At what biaxial strain in the (010) plane does the mean nearest-neighbour distance of Si (C2/m) reach 2.358 Å within 0.002 Å? Runs with LDA in CP2K settle this. Calculations are available only at 0, +1.2, +2.4 and +3.6 %, so the answer must be chosen from these settings.

A first calculation at 0 % yields 2.317 Å.

The value so far is too low. Since stretching a crystal usually moves its atoms apart, the next run uses +2.4 %, which gives 2.346 Å.

A linear estimate places the target at about +3.4 %. At +3.6 %, the nearest available setting, the result is 2.357 Å.

The search thus ends at +3.6 %, with 2.357 Å after three runs.

For reference, the runs described above are listed below in the order of execution.

| strain (%) | mean nearest-neighbour distance (Å) |
|---|---|
| 0 | 2.317 |
| 2.4 | 2.346 |
| 3.6 | 2.357 |